We search 10 crystals that contain nitrogen for a minimum direct gap of 2.014 eV within 0.100 eV. The minimum direct gap of each candidate is calculated separately with mBJ in VASP. The crystal structures had been relaxed beforehand with a different method, PBE.

The table gives the known mean atomic mass for every candidate.

```
candidate	mean atomic mass (u)
AlGa3In4N8 (Pm)	50
TiSi2N4 (I-42d)	23
GaN (zinc blende)	42
BaCNClO (P2_1/m)	43
YSc2GaN4 (R3m)	38
Zr3Sn3N8 (R3)	53
InAlN2 (Pna2_1)	42
Ga3InN4 (Cm)	48
YGa3N4 (Cm)	44
ScAl2GaN4 (Pm)	28
```

The choice of candidates is guided by earlier results for crystals that contain nitrogen. In these, the minimum direct gap is mostly smaller when the mean atomic mass is higher. For YGa3N4, the first candidate, the minimum direct gap is 2.751 eV. The value lies above the target. The next choice is Ga3InN4, with a higher mean atomic mass of 48 u. It gives 1.992 eV. The crystal therefore meets the target. No further candidates were examined.